Determination of the share of Li replaced by Na at which Li3TaSe3S (R3m) attains a target mean nearest-neighbour distance

The share of Li replaced by Na at which the mean nearest-neighbour distance of Li3TaSe3S (R3m) reaches 2.48 Å, within 0.01 Å, was sought by calculations at the r2SCAN level with the unnamed code. For this search, computations are limited to the settings 0, 33.3, 66.7 and 100 %.

The search was started at 100 %. The result was 2.53 Å.

A value above the target was obtained in the first run, which used a setting at one end of the range. The search is therefore continued on the one remaining side, with 33.3 %. The result is 2.44 Å.

According to a straight line through the last two runs, the target lies at about 63 %. The closest setting available, 66.7 %, gave 2.48 Å.

This lies within the tolerance, and the search is ended.